At which biaxial strain in the (10-10) plane does the density of states near the Fermi level of LiOsO3 (R-3c) come to 0.605 states/eV per atom? The tolerance is 0.004 states/eV per atom. To answer this, I ran PBE calculations in SIESTA. We were limited to runs at -1.5, 0, +1.5 and +3 %.

The first run, at 0 %, gives 0.545 states/eV per atom. This value is too low. One run does not show which way to go. So a second run is made at +1.5 %. It gives 0.574 states/eV per atom. The last two runs define a straight line. This line reaches the target at roughly +3.1 %. The run at the nearest setting, +3 %, gives 0.605 states/eV per atom. This value is close enough to 0.605 states/eV per atom. No further runs are needed.

The next table summarizes the runs. Each row is one run, in the order it was made.

<table>
<tr><th>strain (%)</th><th>DOS within 0.2 eV of the Fermi level (states/eV per atom)</th></tr>
<tr><td>0</td><td>0.545</td></tr>
<tr><td>1.5</td><td>0.574</td></tr>
<tr><td>3</td><td>0.605</td></tr>
</table>